Finding the biaxial strain in the (001) plane that gives ZrHfN2 (P4/mmm) a chosen Fermi velocity

Suppose we want the Fermi velocity of ZrHfN2 (P4/mmm) to be 10.31 ×10⁵ m/s, within 0.02 ×10⁵ m/s. At which biaxial strain in the (001) plane does this happen? We find out through calculations with PBE, run in Elk 10.4.9. The geometry of each crystal was taken from a previous relaxation, which used PBEsol as its method. Only 0, +1, +2 and +3 % are available as settings for the runs, and any answer must be chosen from among them.

A first run at 0 % gives us 10.38 ×10⁵ m/s. Since the first run sat at the edge of the available settings and its value was too high, all remaining candidates lie on one side. Of these, +2 % comes next, and it gives 10.17 ×10⁵ m/s. A straight line through the last two runs reaches the target at about +0.7 %. The nearest setting available is +1 %, and it gives 10.30 ×10⁵ m/s. This is close enough to 10.31 ×10⁵ m/s to count as a match, so no further runs are needed. In total we made three runs.